**Adjustment of biaxial strain in the (001) plane to a target volume per atom in Ge (diamond)**

We determine the biaxial strain in the (001) plane for which the volume per atom of Ge (diamond) comes to 23.86 Å³, within 0.03 Å³, by a sequence of calculations with PBE in CP2K. At settings other than -1, -0.5, 0, +0.5 and +1 %, no runs could be done.

The first run, at 0 %, gives 24.03 Å³.
It is known that stretching a crystal usually gives it more volume. With the current value too high, the search therefore moves to -0.5 %, where the result is 23.88 Å³.
The deviation from the target is now within the tolerance, and the search is concluded.